For HfSi3C4 (P3m1), the lattice parameter a is to be brought to 3.172 Å within 0.002 Å by choosing the pressure. Runs use PBEsol in VASP. The choice is restricted to 0, 1.5, 3 and 6 GPa.

A first run is made at 0 GPa. It gives 3.188 Å. The value so far is too high. Since pressure usually shortens the lattice parameters, the next setting is 3 GPa, on the side this points to. It gives 3.171 Å. The result is within the tolerance. The search is complete after two runs.